## Search among crystals that contain hydrogen for a target longitudinal speed of sound

Of 15 crystals that contain hydrogen, which reaches a longitudinal speed of sound of 3.351 km/s, within 0.200 km/s? Calculations with PBE in VASP 6.6.1 answer this, one candidate at a time. Earlier calculations provide the volume per atom listed below for each candidate.

| candidate | volume per atom (Å³) |
|---|---|
| RbH (rock salt) | 27.66 |
| KPH2 (P2_1/m) | 21.08 |
| CsRb3H2Br2 (I4/mmm) | 39.69 |
| TiNbH4 (P4/mmm) | 7.61 |
| BaLiPdH3 (P6_3/mmc) | 14.97 |
| CrH2 (fluorite) | 5.77 |
| LaHS (P4/nmm) | 18.15 |
| Ca2RuH6 (Fm-3m) | 10.45 |
| LiH (rock salt) | 7.99 |
| YGaH2O4 (Pm) | 9.97 |
| Li4H3IO3 (P2_1/m) | 13.77 |
| LiNiH2 (P4/mmm) | 6.45 |
| CsKSnH6O6 (R3) | 12.31 |
| NaH (rock salt) | 14.08 |
| Cs2SnH6O6 (R-3) | 13.61 |

Among crystals that contain hydrogen, those with a larger volume per atom have mostly had a lower longitudinal speed of sound in earlier results, and the search uses this. The search starts with YGaH2O4, which gives 6.031 km/s. Too high. Next is a crystal with a larger volume per atom: KPH2, at 21.08 Å³. It gives 3.358 km/s. After two runs, KPH2 meets the target with 3.358 km/s.